Using LDA in VASP, we calculate the density of states near the Fermi level of 9 crystals of the NiAs type one at a time until one comes to 0.642 states/eV per atom, within 0.010 states/eV per atom. The calculations start from structures that had already been relaxed with PBE. For every candidate we already know the mean atomic mass, given in the following table.

```
candidate,mean atomic mass (u)
TaN,97.5
PtPb,201.1
NiAs,66.8
GaSn,94.2
CuSe,71.3
ZrN,52.6
FeO,35.9
HfN,96.2
GaSe,74.3
```

For crystals of the NiAs type, earlier results suggest that the density of states near the Fermi level is mostly lower where the mean atomic mass is higher. We let this guide the search. FeO goes first, with a density of states near the Fermi level of 0.866 states/eV per atom. The result is above the target, so we pick a crystal with a higher mean atomic mass. GaSn, at 94.2 u, gives 0.486 states/eV per atom. A linear estimate from the last two results places the target near a mean atomic mass of 70.3 u. The closest remaining candidate is CuSe, at 71.3 u, which gives 0.637 states/eV per atom. With this result inside the tolerance, the search has found its crystal after three runs.